The question addressed here is what strain along [0001] under uniaxial stress gives WMoS4 (P-6m2) a band gap of 1.439 eV, within 0.004 eV. It is answered by a sequence of G0W0@LDA calculations in ABINIT. All structures used here were previously relaxed with r2SCAN+D3(BJ). Calculations are available only at the following settings: 0, +0.5, +1 and +1.5 %.

Starting at 0 %, the value obtained is 1.359 eV. At the extreme setting used first, the value was too low. This leaves only the settings on one side to be tried. The run at +0.5 % gives 1.386 eV.

A linear estimate based on the last two results places the target near +1.48 %. The closest setting that can be used is +1.5 %, and it yields 1.439 eV. The deviation from the target is within the tolerance, and the search stops here.